Locating a crystal with a chosen defect formation energy among aluminium vacancies

Which of 14 aluminium vacancies has a defect formation energy of 9.01 eV, within 0.30 eV? We answer this by calculating one candidate at a time with PET-OMat-S in UPET. The table below lists the outward shift of the neighbours of each candidate, known from earlier calculations.

| candidate | crystal structure | defect | mean outward shift of neighbours (Å) |
|---|---|---|---|
| AlTlNi6N2 | P4/mmm | Al vacancy, cell of 39 atoms | 0.09 |
| Al2Se3 | Cc | Al vacancy (site 2 of 2), cell of 29 atoms | -0.26 |
| Al2AsP | P3m1 | Al vacancy (next to 1 As and 3 P), cell of 31 atoms | 0.03 |
| TiNbAl2Ru4 | R-3m | Al vacancy, cell of 31 atoms | -0.01 |
| Mg2AlIn | P2/m | Al vacancy, cell of 31 atoms | 0.05 |
| Al2GaInN4 | I-4 | Al vacancy (site 1 of 2), cell of 31 atoms | 0.27 |
| Mg7Al | P-6m2 | Al vacancy, cell of 47 atoms | 0.01 |
| Al5Co | P2/m | Al vacancy (next to 8 Al and 4 Co), cell of 35 atoms | -0.06 |
| Mg3AlPt2 | Fd-3m | Al vacancy, cell of 23 atoms | 0.05 |
| GaAl3N4 | P3m1 | Al vacancy (site 2 of 3), cell of 31 atoms | 0.22 |
| Al3NiRu | I4mm | Al vacancy (next to 2 Al, 4 Ni and 4 Ru), cell of 24 atoms | 0.00 |
| Al8Cu3Pt | C222 | Al vacancy (next to 11 Al, 2 Cu and 2 Pt), cell of 35 atoms | 0.00 |
| AlInP2 | P3m1 | Al vacancy (site 1 of 2), cell of 31 atoms | 0.05 |
| Al2Ga2GeO8 | Cm | Al vacancy (4-fold site), cell of 25 atoms | 0.18 |

To guide the choice, we rely on a trend seen in earlier results for aluminium vacancies: where the outward shift of the neighbours is larger, the defect formation energy is mostly higher as well. We begin with the Al vacancy in Mg7Al. Result: 0.79 eV. The result is below the target. We therefore choose a candidate with a larger outward shift of the neighbours, namely the Al vacancy in Al2GaInN4 (0.27 Å), and obtain 9.08 eV. That meets the target of 9.01 eV, so the search stops with this crystal.